We want the longitudinal speed of sound of BaTiO3 (R3m) to come to 8.0 km/s, give or take 0.1 km/s, and we look for the pressure that does this. Each run is a PET-OMAD-S calculation in UPET. Keep in mind that runs are possible only at 0, 4, 8 and 16 GPa.

The starting run at 8 GPa comes out at 6.6 km/s.

We are below the target and need a second point to find the direction. At 16 GPa the result is 8.0 km/s. This matches the target of 8.0 km/s within the tolerance, so the search stops after two runs.